This section looks for the biaxial strain in the (0001) plane that brings the Fermi velocity of CoRh (P3m1) to 2.99 ×10⁵ m/s within 0.02 ×10⁵ m/s. Each run is a PBEsol calculation in VASP. The available settings are -2.4, -1.2, 0, +1.2 and +2.4 %. Nothing in between can be computed.

The first setting is −2.4 %, which gives 3.20 ×10⁵ m/s. The first run used the setting at one end of the range, and its result was already too high. That leaves only the settings on one side, so the next run uses −1.2 %, which gives 3.11 ×10⁵ m/s.

A straight line through the last two runs reaches the target at about +0.4 %. The nearest setting available is 0 %, which gives 3.03 ×10⁵ m/s. Since the last step went the right way without reaching the target, we try +1.2 %, further on, which gives 2.94 ×10⁵ m/s. The search ends without a match. The results for 0 % and +1.2 %, which sit next to each other, bracket the target of 2.99 ×10⁵ m/s, yet both miss it by more than the tolerance. 0 % is closer, at 3.03 ×10⁵ m/s, and a linear estimate puts the target at about +0.5 %.